The goal is a minimum direct gap of 5.8 eV, within 0.1 eV, among 11 crystals of three elements. We calculate candidates one by one with GLLB-SC in GPAW 26.7.0. All structures come from a prior relaxation with PBE. We start from the mean atomic mass, already known for all candidates:

| candidate | mean atomic mass (u) |
|---|---|
| SrCu2O2 (I4_1/amd) | 49 |
| K3Au3Sb2 (R-3m) | 119 |
| BaTiO3 (cubic perovskite) | 47 |
| Li4TiO4 (Cmcm) | 16 |
| Si2Ge3Sn (I-4m2) | 65 |
| Ba2PbO4 (I4/mmm) | 78 |
| AlGa4P5 (Imm2) | 46 |
| Mg3ZnO4 (Cmmm) | 25 |
| MgZn5O6 (P31m) | 37 |
| ZnBeS2 (P3m1) | 35 |
| LiNbO3 (R-3c) | 30 |

The choice of candidates follows earlier results for crystals of three elements, in which those with a higher mean atomic mass mostly show a smaller minimum direct gap.

First comes SrCu2O2, with a result of 3.3 eV. Too low, so we pick Mg3ZnO4, with a lower mean atomic mass of 25 u, and get 5.8 eV. That makes this crystal the one we want, and we stop here.